### Matching a wanted work function within a set of films that contain bismuth

Which of 11 films that contain bismuth has a work function of 2.886 eV, within 0.050 eV? The work function is calculated for one candidate at a time with PBEsol in VASP 6.6.1. Earlier calculations provide the mean nearest-neighbour distance for every candidate, as given in the following table.

```
candidate         crystal structure                    film  mean nearest-neighbour distance (Å)
PtBi(10-10)               NiAs type                  15.1 Å                                 2.78
InAgBi(100)                    Imm2                   6.4 Å                                 2.88
In2BiSb(010)                 P2_1/m                   9.7 Å                                 3.02
La2Bi(100)                   I4/mmm                   6.9 Å                                 3.31
Y2CoAgBi2(11-20)                R3m                   7.0 Å                                 2.70
CdSnBiSb(11-20)                 R3m                   7.0 Å                                 2.82
Zr2GaBi(010)                   Amm2                   7.8 Å                                 2.81
Ga3Bi2P(110)                      –  13 Å, P at the surface                                 2.56
BiSb3Te6(010)                    Cm                   6.4 Å                                 2.85
La2BiSb(11-20)                 R-3m                   9.2 Å                                 3.15
PdBi2(010)                     C2/m                   6.4 Å                                 2.78
```

Previous calculations on films that contain bismuth show that a smaller work function is mostly found together with a larger mean nearest-neighbour distance. The next candidate is chosen with this in mind. For the first candidate, Ga3Bi2P(110), the work function comes out as 4.785 eV. The last value being too high, La2Bi(100) follows, with a larger mean nearest-neighbour distance of 3.31 Å. It returns 2.882 eV. This candidate satisfies the target within the tolerance, which completes the search after two runs.